### Which of the crystals of space group P4/mmm that contain nitrogen had the density of states near the Fermi level we wanted

The search ran over 10 crystals of space group P4/mmm that contain nitrogen, looking for a density of states near the Fermi level of 0.58 states/eV per atom within 0.01 states/eV per atom. Candidates were calculated one after another with r2SCAN in VASP.

Earlier calculations had already given us the volume per atom of all the candidates. They are listed here.

| candidate | volume per atom (Å³) |
|---|---|
| ZrHfN2 | 11.773 |
| TiMoN2 | 9.823 |
| ZrMoCN | 11.316 |
| BaNa2NCl | 24.487 |
| ZrTi2VN4 | 10.122 |
| YInN2 | 13.781 |
| TaWN2 | 10.459 |
| ZrSiCN | 11.232 |
| Hf2CN | 11.946 |
| Cd2Cu2N | 15.705 |

For crystals of space group P4/mmm that contain nitrogen, earlier results suggested that when the volume per atom was larger, the density of states near the Fermi level was mostly lower. That steered the choice.

The first candidate was ZrHfN2, and its density of states near the Fermi level came out as 0.31 states/eV per atom. With the result below the target, we chose TiMoN2, which had a smaller volume per atom at 9.823 Å³, and got 0.58 states/eV per atom. So this crystal was the one, and the search ended.